Solution: choosing the strain along [001] under uniaxial stress that gives Si7Ge3Sn2 (Cm) its wanted volume per atom

Problem: at which strain along [001] under uniaxial stress does the volume per atom of Si7Ge3Sn2 (Cm) reach 23.018 Å³, within 0.030 Å³? Calculations with r2SCAN in VASP answer this. Runs can be done only at -1.5, 0, +1.5 and +3 %.

Run one is made at 0 % and gives 22.802 Å³. The value so far is too low. Since stretching a crystal usually gives it more volume, the next setting is +3 %, which gives 23.257 Å³. Next comes +1.5 %, the available setting nearest to +1.4 %, where a straight line through the last two runs reaches the target. It gives 23.033 Å³. Since this lies within the tolerance of the target value, no further runs are needed.

All runs described above are listed below in the order in which they were made.

| strain (%) | volume per atom (Å³) |
|---|---|
| 0 | 22.802 |
| 3 | 23.257 |
| 1.5 | 23.033 |